The question was which of 17 crystals of four elements has a bulk modulus of 74 GPa, within 7 GPa. The bulk modulus had to be calculated with PET-MAD-S 1.6 in UPET 0.3.1 for one candidate at a time.

The following table gives the volume per atom of the candidates, taken from earlier calculations.

| candidate | structure | volume per atom (Å³) |
|---|---|---|
| SrHfMoO6 | F-43m | 13.9 |
| AlIn3SbP3 | Aem2 | 26.3 |
| GaCuSeS | Pmm2 | 20.2 |
| Al3GaSb3P | Amm2 | 26.9 |
| Zr4HgGeC2 | P-6m2 | 17.3 |
| HfNb2MoN4 | Pmm2 | 10.7 |
| Al3GaPN3 | Cm | 12.7 |
| Al2GaSb2P | Imm2 | 26.1 |
| YSc4GaN6 | Cmmm | 11.7 |
| Ta3V3GaGe | R3 | 15.3 |
| Cs2SBrF6 | Fm-3m | 21.9 |
| Zn3Sb2S2Cl8 | C2/m | 24.2 |
| Al2GaB2P5 | R3m | 16.8 |
| Mg2Zn3SeS4 | I-4m2 | 21.4 |
| AlBSbAs | P1 | 20.8 |
| In2BSb2As | Imm2 | 26.2 |
| MgZn5Te5S | P3m1 | 27.8 |

In earlier results for crystals of four elements, the volumes per atom and bulk moduli mostly move in opposite directions, a larger volume per atom going with a lower bulk modulus. I used this when choosing among the candidates.

The search began with YSc4GaN6, which gave 185 GPa. That is too high, so I took a crystal with a larger volume per atom next: Mg2Zn3SeS4, with a volume per atom of 21.4 Å³. It gave 65 GPa. A straight line through the last two results puts the target at a volume per atom of about 20.7 Å³. Of the candidates left, AlBSbAs comes nearest, at 20.8 Å³, and it gave 75 GPa. That result identifies the crystal I was looking for, and no further candidates were examined.